Picking a crystal with a set substitution energy from tellurium-doped crystals that contain sulfur

This brief searches 10 tellurium-doped crystals that contain sulfur for one whose substitution energy is 1.368 eV, to within 0.070 eV. Each candidate is calculated in turn with PET-MAD-S 1.6, using UPET 0.3.1.

For each candidate, the change in volume per atom is already available from earlier calculations.

| candidate | crystal structure | defect | change in volume (%) |
|---|---|---|---|
| Cu2ZnSnS4 | I-4 | Te-doped, cell of 32 atoms | 2.360 |
| ZnS | R3m | Te-doped, cell of 30 atoms | 2.698 |
| Cd3Hg3Se5S | P3m1 | Te-doped, cell of 36 atoms | 1.149 |
| NbS | NiAs type | Te-doped, cell of 36 atoms | 2.547 |
| La2SeS | P4/mmm | Te-doped, cell of 32 atoms | 2.083 |
| HgS | zinc blende | Te-doped, cell of 32 atoms | 1.916 |
| BaS2 | C2/c | Te-doped, cell of 24 atoms | 2.482 |
| Cd3SeS2 | Cm | Te-doped, cell of 36 atoms | 1.157 |
| CdS | wurtzite | Te-doped, cell of 48 atoms | 1.432 |
| ZnCdSeS | P3m1 | Te-doped, cell of 36 atoms | 2.050 |

Within tellurium-doped crystals that contain sulfur, those with a larger change in volume per atom have mostly shown a higher substitution energy in earlier results, and this guides the search.

We start with Te-doped BaS2, which gives 0.793 eV. This is too low, so a crystal with a larger change in volume per atom is tried next: Te-doped ZnS, whose change in volume per atom is 2.698 %. It gives 1.328 eV. This crystal meets the target within the tolerance, which ends the search after two runs.